This section looks at the minimum direct gap of CS2 (Cmce). We look for the pressure where it equals 4.0 eV, within 0.1 eV. All runs use GLLB-SC in GPAW 26.7.0. The structures used here come from an earlier relaxation with HSE06+D3. Only the following settings are possible for the runs: 0, 1.5, 3 and 6 GPa.

The first run is at 0 GPa. It gives 5.2 eV. The search started at one end of the range, and the result was too high. That leaves only the settings on one side. I chose 1.5 GPa for the next run. The result was 4.5 eV. From the last two runs, a straight line puts the target near 2.6 GPa. We use 3 GPa, which is nearest. This gives 4.0 eV. This is within the tolerance, and the search is finished.

All the runs described above are listed here in order.

| pressure (GPa) | minimum direct gap (eV) |
|---|---|
| 0 | 5.2 |
| 1.5 | 4.5 |
| 3 | 4.0 |